A target density among crystals that contain tellurium

The search covers 9 crystals that contain tellurium. For each candidate, VASP 6.6.1 calculates the density with rev-vdW-DF2. The target is 5.0 g/cm³, with a tolerance of 0.1 g/cm³.

Each candidate's mean atomic mass is available before the search starts. The values are as follows.

| candidate | mean atomic mass (u) |
|---|---|
| Ti2SbAsTe5 (P3m1) | 103 |
| Mn2TeSe (P4mm) | 79 |
| ZrGe2PbTe5 (P3m1) | 120 |
| MgTe (zinc blende) | 76 |
| FeTe (P4/nmm) | 92 |
| VTe2 (CdI2 type) | 102 |
| Zr2TeSeS2 (Cm) | 76 |
| Zn2TeS (P-4m2) | 73 |
| Mg2Ga2Te2S3 (P-3m1) | 60 |

Earlier results cover crystals that contain tellurium. They show that a higher mean atomic mass mostly comes with a higher density. The workflow uses this to pick candidates.

1. The first calculation is for ZrGe2PbTe5. The density is 6.6 g/cm³.
2. The value exceeds the target. A crystal with a lower mean atomic mass is chosen next: FeTe, at 92 u. It gives 7.2 g/cm³.
3. For FeTe, the value went the wrong way. The mean atomic mass alone does not determine the result. The search goes on. Since the value is too high, the next crystal needs a lower mean atomic mass. Mg2Ga2Te2S3 has a mean atomic mass of 60 u. Its calculated value is 4.1 g/cm³.
4. From the two latest results, a linear estimate puts the target at a mean atomic mass of 69 u. The next candidate is Zn2TeS, whose mean atomic mass is 73 u. The calculation gives 5.0 g/cm³.

This crystal meets the tolerance. The search among candidates is complete.